Calculations with r2SCAN in the unnamed plane-wave code were used to find the biaxial strain in the (001) plane at which TiSiO4 (Cmmm) attains a volume per atom of 9.23 Å³, within 0.01 Å³. Only the values -1, -0.5, 0, +0.5 and +1 % can be sampled in the calculations.

The search was begun at 0 %, where 9.09 Å³ was obtained. Because stretching a crystal usually gives it more volume, a value that is too low indicates on which side the next setting should lie. Accordingly, +1 % was tried, with a result of 9.22 Å³. This result is within the tolerance, so the search was concluded.